Finding the biaxial strain in the (001) plane that gives BeTe (zinc blende) a target volume per atom

The task is to find the biaxial strain in the (001) plane that gives BeTe (zinc blende) a volume per atom of 21.861 Å³, to within 0.040 Å³. The runs use PBEsol in VASP 6.6.1. Calculations are available only at the following settings: -1.6, -0.8, 0, +0.8 and +1.6 %.

At 0 %, the result is 22.094 Å³. The value so far is too high. Since stretching a crystal usually gives it more volume, the next run moves to -1.6 %, which gives 21.666 Å³.

The linear estimate from the last two runs is about -0.87 %. We take -0.8 %, the nearest setting available, and obtain 21.881 Å³. This lies within the tolerance of the target, so the search ends after three runs.